Calculations with PBE in VASP, one candidate at a time, are used to find which of 10 crystals that contain potassium has a volume per atom of 14.6 Å³, allowing 1.0 Å³. The mean atomic mass of all candidates is already available and is shown below.

| candidate | mean atomic mass (u) |
|---|---|
| K3Os (Cu3Au type) | 76.88 |
| K6SbP (Fm-3m) | 48.42 |
| K3HF4 (P1) | 24.29 |
| K2SmReO6 (Fm-3m) | 51.08 |
| KBr (zinc blende) | 59.50 |
| K2PtO2 (P-3m1) | 61.05 |
| KF (P1) | 29.05 |
| KH3 (Cmm2) | 10.53 |
| KRu (I4/mmm) | 70.08 |
| KMg6Si (Amm2) | 26.63 |

Past results for crystals that contain potassium suggest that a higher mean atomic mass mostly comes with a larger volume per atom. The search leans on that tendency when picking candidates.

The search starts with KRu, which gives 28.9 Å³.

Being too high, the result points towards a lower mean atomic mass, so K2SmReO6 is tried next. Its mean atomic mass is 51.08 u, and it yields 15.1 Å³.

With that, the target of 14.6 Å³ is met within the tolerance, and the search has found its crystal after two runs.